Calculations with r2SCAN+D3(BJ)-ATM in the unnamed plane-wave code serve to determine the share of Te replaced by Se at which HgTe (zinc blende) reaches a lattice parameter a of 6.5364 Å, within 0.0200 Å. Calculations can be carried out only at the following settings: 0, 25, 50, 75 and 100 %.

A first run at 25 % yields 6.4479 Å. To find the direction, a second run is made at 0 %, because the first value is too low. The result is 6.5422 Å. This meets the target of 6.5364 Å within the tolerance, and no further runs are needed after two runs.